We want to know at which biaxial strain in the (001) plane the volume per atom of LuN (rock salt) comes to 12.92 Å³, allowing a deviation of 0.03 Å³. Calculations with PBEsol in GPAW give the answer. The set of allowed settings is limited to -0.8, 0, +0.8 and +1.6 %.

As a starting point, we take 0 %. The result is 13.02 Å³. We know that stretching a crystal usually gives it more volume. With the current value too high, this points to −0.8 % as the next setting, which gives 12.85 Å³. Here the search stops without success. The results for the neighbouring settings −0.8 % and 0 % fall on opposite sides of 12.92 Å³, and both miss the tolerance. The closer one is −0.8 %, at 12.85 Å³. A straight-line estimate between them gives about −0.47 %.